The target was a maximum instantaneous d-shell moment of 1.7 μB, within 0.1 μB. The candidates were 11 crystals of four elements. I calculated one at a time, with PBEsol+DMFT in w2dynamics. Before these runs, the structures were relaxed with a different method, HSE06. DMFT describes the paramagnet at 600 K. The table lists the maximum lasting d-shell moment of every candidate. These values come from earlier calculations.

| candidate | structure | max. lasting moment of a d shell (μB) |
|---|---|---|
| Li2TaNbSe6 | R3 | 0.0 |
| NaFeSb2O6 | R3 | 4.7 |
| La2MgMnO6 | R-3 | 2.9 |
| La2MnCdO6 | R3 | 3.0 |
| Mn5HgSe2S4 | P3m1 | 4.8 |
| MgMnW2O8 | P2 | 4.8 |
| Ca2YRuO6 | C2/m | 2.4 |
| NaFeAs2O6 | R3 | 4.7 |
| MgMnW2O8 | P-1 | 4.8 |
| Ba2RuBO6 | Fm-3m | 2.3 |
| Ca2ScRuO6 | C2/m | 2.4 |

The choice follows a trend seen for crystals of four elements: where the maximum lasting d-shell moment is larger, the maximum instantaneous d-shell moment is mostly larger too.

The first candidate was MgMnW2O8 (P2). Its maximum instantaneous d-shell moment came out at 4.8 μB. Too high. Next was Li2TaNbSe6, with a smaller maximum lasting d-shell moment of 0.0 μB. The result was 1.7 μB. This one fits, so I stopped here.